## Finding the biaxial strain in the (001) plane that gives SrCaTiO4 (I4mm) a chosen minimum direct gap

The minimum direct gap of SrCaTiO4 (I4mm) is to be brought to 2.236 eV, within 0.005 eV, by a suitable choice of biaxial strain in the (001) plane. The calculations use PBE in VASP. Calculations can be run only at the settings -3, -2, -1 and 0 %, so the answer has to be taken from among these values.

The first run, at −2 %, gives 2.209 eV. The value is below the target, and a single run does not show which way to go. A second run at −1 % gives 2.177 eV. The last two results, joined by a straight line, reach the target at about −2.8 %. A run at −3 %, the nearest setting, gives 2.236 eV. The target, 2.236 eV, is reached within the tolerance, so the search ends.